### A target formation energy among crystals that contain lead

This section searches 12 crystals that contain lead for a formation energy of −2.332 eV/atom, with a tolerance of 0.090 eV/atom. Each candidate is calculated in turn with PBE using Quantum ESPRESSO. The following table reports the mean nearest-neighbour distance of each candidate from earlier calculations.

```
candidate  structure  mean nearest-neighbour distance (Å)
CsPbI3        P4/mbm                               3.3861
CdSnPbS3          Pm                               2.6973
GaPb            R-3m                               3.2629
GePb2C          P3m1                               2.4803
Pb2SeS        P4/mmm                               3.0585
ZrPbSeO2      P4/mmm                               2.3965
Nb2Pb4O9       P-3m1                               2.1328
Li4ZrPbO6         C2                               2.0880
CdPb5Te6        C2/m                               3.1970
Pb3Te2S        P-3m1                               3.1523
SrPbO3          Cmcm                               2.2790
PbTiO3           R3m                               1.9952
```

Within crystals that contain lead, earlier results link a larger mean nearest-neighbour distance to a higher formation energy in most cases. The candidates are chosen accordingly. First, Pb3Te2S is calculated, giving a formation energy of −0.442 eV/atom. The result lies above the target. The search therefore moves to Nb2Pb4O9, whose mean nearest-neighbour distance is smaller at 2.1328 Å, and obtains −1.818 eV/atom. To bring the value down, the next candidate is PbTiO3, with a smaller mean nearest-neighbour distance of 1.9952 Å. Its result is −2.306 eV/atom. This is the crystal that was looked for, and the search ends.